The mean nearest-neighbour distance of HfO2 (P2_1/c) as a function of biaxial strain in the (001) plane: locating a target value

Aim of this experiment: find the biaxial strain in the (001) plane that brings the mean nearest-neighbour distance of HfO2 (P2_1/c) to 2.05 Å (tolerance 0.01 Å). Method: PET-OMat-S, as implemented in UPET. Each run must use one of the settings -2, -1, 0, +1 and +2 %. Other settings are not available.

Run 1 is made at −1 %. Result: 2.07 Å. Known from physics: stretching a crystal usually moves its atoms apart. With the current value too high, the search moves to −2 % and obtains 2.05 Å. This lies within the tolerance around the target of 2.05 Å, so the search ends after two runs.